Among 11 crystals that contain magnesium, one with a shear modulus of 23.3 GPa within 2.0 GPa is the goal. We compute the shear modulus candidate by candidate with PBEsol in VASP 6.6.1.

Previous calculations fix the volume per atom of every candidate. The table below gathers these results.

| candidate | volume per atom (Å³) |
|---|---|
| Mg4SiSn (P4/mmm) | 23.22 |
| MgS (R3m) | 22.54 |
| Mg4TiSnO8 (P2/m) | 10.65 |
| Mg3ZnTeSe2S (Amm2) | 25.82 |
| MgSiAs2 (Pna2_1) | 23.49 |
| Mg2CdAg (Heusler) | 18.92 |
| Mg3CdAg4 (Im-3m) | 17.79 |
| MgTiO3 (C2/m) | 10.41 |
| MgZn2Se3 (Imm2) | 23.65 |
| MgZnCd2Te4 (P-4m2) | 32.36 |
| Mg4TiSiO8 (P3m1) | 10.88 |

Among crystals that contain magnesium, a larger volume per atom mostly goes with a lower shear modulus, as earlier results show. The search uses this to pick candidates.

The first candidate is MgSiAs2, and its shear modulus is 26.6 GPa. Since the value is too high, the search moves to MgZn2Se3, whose volume per atom is larger at 23.65 Å³. Its result is 22.3 GPa. This matches the target of 23.3 GPa, and the search stops after two runs.